## Finding the pressure that gives GeO2 (P3_121) a set shortest interatomic distance

The task was to find the pressure that brought the shortest interatomic distance of GeO2 (P3_121) to 1.754 Å, within 0.002 Å. Calculations were done with PBE in the unnamed plane-wave code. Runs were possible only at 0, 9, 30 and 45 GPa.

A first run at 30 GPa gave 1.737 Å. The value was too low. Since pressure usually brings the atoms closer together, the next run used 9 GPa, which gave 1.754 Å. This was within the tolerance, and the search ended after two runs.